Crystals of space group I-42m that contain tellurium: selection by minimum optical phonon frequency

Target: a minimum optical phonon frequency of 44.9 cm⁻¹, within 0.5 cm⁻¹. Candidates: 11 crystals of space group I-42m that contain tellurium. Each is calculated in turn with r2SCAN, using the unnamed code.

Table: mean nearest-neighbour distance for each candidate, from earlier calculations.

| candidate | mean nearest-neighbour distance (Å) |
|---|---|
| Cu2HgPbTe4 | 2.658 |
| Ca2GaAgTe4 | 2.773 |
| CdCu2SiTe4 | 2.595 |
| Zn2AlAuTe4 | 2.652 |
| CdCu2GeTe4 | 2.614 |
| MgAg2SnTe4 | 2.789 |
| Cu2HgSnTe4 | 2.643 |
| Zn2GaAgTe4 | 2.658 |
| Cu2HgGeTe4 | 2.613 |
| Mg2AlAgTe4 | 2.695 |
| Cu3SbTe4 | 2.596 |

Guide: among crystals of space group I-42m that contain tellurium, earlier results link a larger mean nearest-neighbour distance with a lower minimum optical phonon frequency in most cases. Starting with Cu2HgGeTe4, the calculation gives 36.3 cm⁻¹. Since the value is too low, the next candidate has a smaller mean nearest-neighbour distance: CdCu2SiTe4, with 2.595 Å. Result: 44.7 cm⁻¹. With this result the target 44.9 cm⁻¹ is met, and this crystal is the answer.